### Screening crystals that contain phosphorus for a target minimum direct gap

Which of 9 crystals that contain phosphorus has a minimum direct gap of 2.40 eV, within 0.08 eV? Calculations in GPAW with WC answer this, one candidate after another. The structures used here were not relaxed with the same method. Their relaxation had been done with PBEsol. We know the mean atomic mass of each candidate in advance. The table shows these values.

```
candidate          mean atomic mass (u)
Al2GaIn2P5 (Imm2)                 50.82
AlGa3P4 (Amm2)                    45.01
GaInP2 (P3m1)                     61.62
GaPO4 (I-4)                       27.45
Al3AsP2 (P3m1)                    36.30
GaInAsP (Pm)                      72.61
Al3In5AsP7 (Cm)                   59.17
Al2GaP2N (I-4m2)                  33.27
Zn3P2 (P4_2/nmc)                  51.62
```

Within crystals that contain phosphorus, crystals with a higher mean atomic mass mostly show a smaller minimum direct gap. This comes from earlier results. It guides which candidate we try. First, Al3In5AsP7 is calculated. Its minimum direct gap is 1.15 eV. The value is too low. We therefore choose a crystal with a lower mean atomic mass. That crystal is AlGa3P4, with 45.01 u. It gives 1.50 eV. This result is too low. A crystal with a lower mean atomic mass is tried next. That is Al3AsP2, with a mean atomic mass of 36.30 u. It gives 2.37 eV. This value is close enough to 2.40 eV. The search is complete after three runs.